**On the choice of thickness of a film with (001) faces for a specified mean nearest-neighbour distance in Al (fcc)**

The target is a mean nearest-neighbour distance of 2.819 Å for Al (fcc), with a tolerance of 0.001 Å. The thickness of a film with (001) faces is varied between runs, each calculated with EAM in LAMMPS. At settings other than 4, 10, 16.1 and 22.1 Å, no runs could be done.

The first run, at 16.1 Å, gives 2.829 Å. The result exceeds the target, and one run alone does not show which way the setting should change. A second run at 22.1 Å gives 2.835 Å. The last step went in the wrong direction. The next run is therefore at 4 Å, on the other side, and gives 2.819 Å. The result therefore agrees with the target of 2.819 Å within the tolerance, and no further run is needed.